Which pressure yields a lattice parameter a of 2.80 Å (within 0.01 Å) for CoPdO2 (R-3m)? We answer with PBE calculations in VASP. The set of possible settings consists of 0, 3, 6 and 12 GPa and nothing in between.

A first run at 0 GPa returns 2.86 Å. We know that pressure usually shortens the lattice parameters. With the current value too high, this points to 6 GPa, which yields 2.83 Å.

A linear estimate puts the target at about 12.0 GPa. The closest available setting is 12 GPa, which yields 2.80 Å. That is close enough to the target 2.80 Å, and the search ends. It takes three runs in total.